# Finding a wanted transverse speed of sound among crystals that contain cobalt

Here the question is which of 9 crystals that contain cobalt has a transverse speed of sound of 2.789 km/s, within 0.050 km/s. To answer it, I calculate the transverse speed of sound with MACE-MPA-0 in MACE, one crystal at a time. The mean atomic mass of each candidate is already known and is listed below.

```
candidate    structure  mean atomic mass (u)
Fe4CoNi4Pt          Pm                    71
Al2CoRu       I4_1/amd                    53
YTi2CoH6          Amm2                    25
FeCo4CuS8        F-43m                    44
Co3PtSi2Ge2       Amm2                    72
ZrCo6Si3Ge3      P-6m2                    57
CoNi2Si4Ge2       Imm2                    48
Co2NiCu3Ir2         P2                    94
CrCoO3             R32                    32
```

Among crystals that contain cobalt, a higher mean atomic mass mostly goes with a lower transverse speed of sound, as earlier results show. This tells me which candidate to try.

The first candidate is Al2CoRu. Its transverse speed of sound comes out as 4.083 km/s. To bring the value down, I go to a crystal with a higher mean atomic mass: Co3PtSi2Ge2 (72 u). It gives 2.360 km/s. From the last two results, a straight line suggests a mean atomic mass near 67 u. I take Fe4CoNi4Pt, the nearest of those left at 71 u, and obtain 2.810 km/s. With this crystal I have found the one with 2.789 km/s, after three runs in all.